The biaxial strain in the (0001) plane at which the mean nearest-neighbour distance of Si3N4 (P31c) reaches 1.7210 Å, within 0.0009 Å, is sought by calculations with PBEsol in the unnamed code. The available settings are limited to -2.4, -1.6, -0.8 and 0 %.

The first run, at 0 %, gives 1.7315 Å. The value obtained so far is too high. Since stretching a crystal usually moves its atoms apart, -0.8 % was run next, and 1.7265 Å was obtained.

From a straight line through the two most recent results, the target is expected near -1.68 %. At -1.6 %, the closest available setting, 1.7204 Å is obtained. This is within the tolerance, and the search ends after three runs.